This search covers 10 crystals that contain yttrium. The aim is a Young's modulus of 248.95 GPa, with a tolerance of 8.00 GPa, and the Young's modulus is computed with PET-OMat-S in UPET 0.3.1 for one candidate at a time. Earlier calculations already give the formation energy for every candidate. These values are collected here.

```
candidate         formation energy (eV/atom)
YAlN2 (P-6m2)                         -1.123
Y3Sc4GaN8 (Pmmm)                      -1.569
YNbFe4 (F-43m)                        -0.033
YAg3B (Pm-3m)                          0.106
YScN2 (C2/m)                          -1.822
YScInN3 (Cm)                          -1.132
Y3Sc2Al2N7 (R3m)                      -1.532
Y2AlCo2As (P4mm)                      -0.637
YSc6N7 (R-3m)                         -1.919
Y2AlGaNi8 (Cmmm)                      -0.509
```

A useful guide comes from earlier results for crystals that contain yttrium: where the formation energy is higher, the Young's modulus is mostly lower.

Our first calculation was for YScN2. Its Young's modulus is 302.89 GPa. Since the value is too high, we picked Y3Sc4GaN8, which has a higher formation energy of -1.569 eV/atom. The result is 281.84 GPa. The last two results define a straight line that reaches the target at a formation energy of about -1.174 eV/atom. Among those left, YScInN3 is closest (-1.132 eV/atom), and its result is 246.54 GPa. With this value inside the tolerance, the search is complete and this crystal is the answer.